For GaRu (CsCl type), find the biaxial strain in the (001) plane at which the mean nearest-neighbour distance comes to 2.5849 Å within 0.0010 Å. Each run is a calculation with HSE06 in VASP 6.6.1. Results can be obtained for -1.5, -0.75, 0, +0.75 and +1.5 %, and for no other settings.

At 0 %, the first run gives 2.5935 Å.
Known from physics: stretching a crystal usually moves its atoms apart. With the current value too high, the search moves to -1.5 % and obtains 2.5818 Å.
Between -1.5 % and 0 % the result crosses the target, so the next run is at -0.75 %. It gives 2.5886 Å.
Final answer: none of the settings works. The results for -1.5 % and -0.75 %, two neighbouring settings, bracket the target of 2.5849 Å, but both lie outside the tolerance. The best is -1.5 %, with 2.5818 Å. Linear interpolation reaches the target at roughly -1.16 %.